For 10 sheets that contain oxygen, a work function of 4.5 eV is sought, within 0.1 eV. One candidate at a time is calculated, using rev-vdW-DF2 in VASP 6.6.1. The mean nearest-neighbour distance of each candidate is known from earlier calculations. The values are listed below.

| candidate | form | mean nearest-neighbour distance (Å) |
|---|---|---|
| FeClO | single layer | 2.05 |
| In2O | parallel, In over a deeper In | 2.44 |
| IrO2 | parallel, O over a deeper O | 2.03 |
| CoO2 | single layer | 1.87 |
| CuSn2O3 | single layer | 2.15 |
| TiBrO | single layer | 2.21 |
| NbFeSe2O2 | 2 layers | 2.14 |
| VClO | 2 layers | 2.08 |
| CoI2O8 | single layer | 1.83 |
| TiClO | 2 layers | 2.13 |

Earlier results are available for sheets that contain oxygen. They show that those with a larger mean nearest-neighbour distance mostly have a smaller work function, and the candidates are chosen accordingly.

The first choice is FeClO, with a result of 6.6 eV.

The result is too high. A larger mean nearest-neighbour distance is therefore sought. In2O is chosen (2.44 Å), and it gives 4.5 eV.

This crystal meets the requirement. The search is finished after two runs.